The aim is to find the biaxial strain in the (001) plane at which AuPdSn8 (C222) has a density of 8.34 g/cm³, to within 0.02 g/cm³. Calculations use PBE in VASP. Runs are possible only at -2, -1, 0, +1 and +2 %.

The first run, at 0 %, gives 8.13 g/cm³. The current result is too low. It is known that stretching a crystal usually lowers its density. This points to -2 %, which gives 8.33 g/cm³. That is close enough to 8.34 g/cm³. No further runs are needed.